Screening crystals of two elements for a wanted value of the maximum zone-centre phonon frequency without LO shift

The maximum zone-centre phonon frequency without LO shift is to be calculated with PBEsol in Quantum ESPRESSO, one crystal at a time, until one of 10 crystals of two elements is found with a value of 244.2 cm⁻¹, within 20.0 cm⁻¹.

The following values of mean nearest-neighbour distance come from earlier calculations on the candidates.

```
candidate         mean nearest-neighbour distance (Å)
B2Te5 (I4/m)                                   2.3873
SiGe (P3m1)                                    2.3845
LaTl (CsCl type)                               3.3962
PtW (Pmma)                                     2.7320
K3Sb (Fm-3m)                                   3.6136
InI (Cmcm)                                     3.2081
SiGe (Pmma)                                    2.3918
PbF2 (fluorite)                                2.5537
KN3 (R-3m)                                     1.5946
SnS (rock salt)                                2.8675
```

For crystals of two elements, earlier results suggest that the mean nearest-neighbour distance and the maximum zone-centre phonon frequency without LO shift mostly move in opposite directions. Candidates with a larger mean nearest-neighbour distance are therefore expected to have a lower maximum zone-centre phonon frequency without LO shift. Starting with LaTl, the calculated maximum zone-centre phonon frequency without LO shift is 75.4 cm⁻¹. The value is too low. We move to a smaller mean nearest-neighbour distance and take InI (3.2081 Å), which gives 88.7 cm⁻¹. Because the last result falls short of the target, SnS is taken next for its smaller mean nearest-neighbour distance of 2.8675 Å. Its result is 42.0 cm⁻¹. The result for SnS moved away from the target, against the rule of thumb, so the mean nearest-neighbour distance is not all that counts. The search continues. Since the value is too low, the next crystal should have a smaller mean nearest-neighbour distance. The choice is PtW, at 2.7320 Å, and it yields 188.1 cm⁻¹. The straight line through the two latest results reaches the target at a mean nearest-neighbour distance near 2.6800 Å, so PbF2, at 2.5537 Å the nearest remaining choice, is calculated next. It gives 249.1 cm⁻¹. That is within the tolerance, so this is the crystal the search was meant to find.